### Finding the biaxial strain in the (001) plane that gives Mg2ZnO3 (I4/mmm) a chosen mean nearest-neighbour distance

This search looks for the biaxial strain in the (001) plane at which the mean nearest-neighbour distance of Mg2ZnO3 (I4/mmm) equals 2.105 Å, to within 0.002 Å. All runs are done with PBEsol in Quantum ESPRESSO. Only 0, +0.75, +1.5 and +2.25 % are possible as settings for the runs.

Starting at +0.75 %, the calculation gives 2.096 Å. The value is too low. With only one run the direction is unknown, so the next run is at +1.5 %. It gives 2.084 Å. A straight line through the last two runs reaches the target at about +0.19 %. The nearest available setting is 0 %, which gives 2.106 Å. This result is close enough to the target, so no further run is needed.